**A target Debye temperature among crystals that contain gallium**

Suppose we want a crystal with a Debye temperature of 332 K, give or take 20 K, among 13 crystals that contain gallium. We calculate the Debye temperature of the candidates one by one with PET-OMat-S, using UPET 0.3.1. The following table gives, for each candidate, the volume per atom found in earlier calculations.

```json
[
  {"candidate": "YScGa2N4 (Pm)", "volume per atom (Å³)": 13.95},
  {"candidate": "ScAl2GaInN5 (Cm)", "volume per atom (Å³)": 12.61},
  {"candidate": "Al4GaAsP4 (Cm)", "volume per atom (Å³)": 21.38},
  {"candidate": "AlGaIn2Se4S2 (P1)", "volume per atom (Å³)": 22.93},
  {"candidate": "AlGa2SbAs2 (I-4m2)", "volume per atom (Å³)": 25.69},
  {"candidate": "Ga3InSb2As2 (Amm2)", "volume per atom (Å³)": 28.42},
  {"candidate": "GaIn2Sb2P (Imm2)", "volume per atom (Å³)": 30.66},
  {"candidate": "Ga4InP5 (R3m)", "volume per atom (Å³)": 21.95},
  {"candidate": "Li2Ga2TeSe3 (Fmm2)", "volume per atom (Å³)": 25.26},
  {"candidate": "Ti2GaRh (Pmmm)", "volume per atom (Å³)": 15.31},
  {"candidate": "GaCdCuS3 (Cm)", "volume per atom (Å³)": 21.26},
  {"candidate": "Al4GaN5 (R3m)", "volume per atom (Å³)": 10.87},
  {"candidate": "Y4Sc3GaN8 (P2/m)", "volume per atom (Å³)": 12.96}
]
```

Our choice was guided by earlier results for crystals that contain gallium, which show that those with a larger volume per atom mostly have a lower Debye temperature.

We start with GaIn2Sb2P. Its Debye temperature is 229 K. Since we are below the target, we look for a smaller volume per atom. For Ga3InSb2As2 it is 28.42 Å³, and the result is 250 K. From a linear estimate based on the last two results, a volume per atom of about 19.67 Å³ should reach the target. The best match left is GaCdCuS3, at 21.26 Å³, which gives 292 K. If the result changes linearly with the volume per atom through the last two points, the target lies at about 14.44 Å³. We therefore take YScGa2N4, whose volume per atom of 13.95 Å³ is the closest left, and get 391 K. This is too high, so we next take a crystal with a larger volume per atom: Ti2GaRh, whose volume per atom is 15.31 Å³. It gives 303 K. In all, five runs were made. Read together with the rule behind the search, their results put the volume per atom of the wanted crystal between 13.95 Å³ and 15.31 Å³. No remaining candidate has a volume per atom in that range, so the search ends without a result. The closest was Ti2GaRh, at 303 K.